# Selecting among crystals that contain ruthenium a crystal with a prescribed density

From 13 crystals that contain ruthenium, a crystal is to be identified whose density is 6.8 g/cm³, within 0.2 g/cm³. The density is obtained one candidate at a time from MACE-MPA-0 calculations in MACE. The mean atomic mass is known for every candidate and is given in the following table.

```
candidate           mean atomic mass (u)
TiCo3Ru3Mo (P-4m2)                    78
Ga2Ru (Fddd)                          80
NiRu (CsCl type)                      80
LaYRu4Sb4 (C2/m)                     112
CoRuSiGe (P2_1)                       65
TaNb2CoRu8 (Cm)                      103
Sr2NbRuO6 (C2/m)                      47
Ru2SiGe (P2_1/m)                      76
AlGaRu2 (P4/mmm)                      75
NbRuCN (P3m1)                         55
RbLaRu2O6 (P4/mmm)                    52
SrCaTiRuO6 (P4mm)                     37
TaRuGe2 (Heusler)                    107
```

Among crystals that contain ruthenium, a higher mean atomic mass has in earlier results mostly gone with a higher density, and the search is guided accordingly.

The search begins with AlGaRu2. Its density is calculated to be 9.0 g/cm³. To lower the result, the search moves to a lower mean atomic mass: Sr2NbRuO6, with 47 u, gives 5.9 g/cm³. The last two results suggest, by a linear estimate, a mean atomic mass of about 55 u. NbRuCN is closest among those left, at 55 u. It yields 8.3 g/cm³. A straight line through the last two results puts the target at a mean atomic mass of about 50 u. Of the crystals left, RbLaRu2O6 comes nearest, with 52 u. It gives 6.7 g/cm³. As this agrees with the target value of 6.8 g/cm³ within the tolerance, this crystal is the one sought.